This section finds the biaxial strain in the (001) plane that gives Cs2RbAsBr6 (Fm-3m) a volume per atom of 40.357 Å³, within 0.070 Å³. All runs used r2SCAN as implemented in VASP 6.6.1. Only 0, +0.5, +1 and +1.5 % are available as settings for the runs.

The run at +0.5 % gives 40.555 Å³. It is known that stretching a crystal usually gives it more volume. The result so far was too high, so the next setting was 0 %. This gave 40.192 Å³. No available setting reaches 40.357 Å³ within the tolerance. The two neighbouring settings 0 % and +0.5 % give results on either side of it. Of these, 0 % is closer, with 40.192 Å³. Linear interpolation places the target at about +0.23 %.